The question here is at which share of Sc replaced by Y the lattice parameter c of Sc3Al (P6_3/mmc) reaches 5.1021 Å, within 0.0040 Å. I answered it with SevenNet-l3i5 calculations in SevenNet. I could run the calculations only at the following settings: 0, 5.56, 8.33 and 16.67 %.

My first calculation was made at 0 % and gave 5.0720 Å. Since the first result, taken at the outermost setting, was too low, only one direction was left to explore. The next run used 5.56 % and returned 5.1033 Å. This is within the tolerance, so the search ended there after two runs. An interpolation between the runs places the exact value of 5.1021 Å at about 5.35 %.